Setting the volume per atom of TaAl3 (I4/mmm) through the choice of strain along [001] under uniaxial stress

Question: at which strain along [001] under uniaxial stress does the volume per atom of TaAl3 (I4/mmm) reach 16.09 Å³, within 0.02 Å³? We answer it with calculations using PET-OMat-S in UPET. The available settings are -2, -1, 0, +1 and +2 %. There are no runs at any other setting.

The first run is at −2 % and gives 15.82 Å³.

Current value: too low. The physics says that stretching a crystal usually gives it more volume, so the next setting is 0 %, and it yields 16.00 Å³.

Draw a straight line through the last two points: it hits the target near +1.0 %. We take +1 %, the closest setting, and get 16.09 Å³.

That is within the tolerance, so the search stops here.

The table below repeats each run from the text above, in chronological order.

| strain (%) | volume per atom (Å³) |
|---|---|
| −2 | 15.82 |
| 0 | 16.00 |
| 1 | 16.09 |